Finding the pressure that gives NaMnF4 (Cmmm) the wanted mean nearest-neighbour distance

For NaMnF4 (Cmmm), the mean nearest-neighbour distance should come to 1.9385 Å, within 0.0050 Å, and the task is to find the pressure that does this. Calculations are made with PET-OMat-S in UPET. The calculations can be set up at 0, 5, 10, 15 and 20 GPa, and at no other settings.

First run: at 5 GPa, the value is 1.9605 Å. The value so far is too high. Since pressure usually brings the atoms closer together, the next run moves to 10 GPa, which gives 1.9354 Å. That is close enough to the target of 1.9385 Å, and the search stops after two runs. By interpolation, the value would be exactly 1.9385 Å near 9.38 GPa.